What biaxial strain in the (0001) plane gives Li6TeO6 (R-3) a minimum direct gap of 3.282 eV, within 0.010 eV? PBEsol calculations in FLEUR MaX-R8.1 provide the answer. The crystal structures come from an earlier relaxation with PBE. Calculations are available only at 0, +1.2, +2.4 and +3.6 %.

The search starts at 0 %, which gives 3.419 eV.
At the first setting, which lies at one end of those available, the value is too high. It follows that the next candidate is +1.2 %. This run gives 3.354 eV.
A linear estimate from the last two runs puts the target near +2.5 %. The closest available setting is +2.4 %, which gives 3.280 eV.
That is close enough to 3.282 eV. The search needed three runs in all.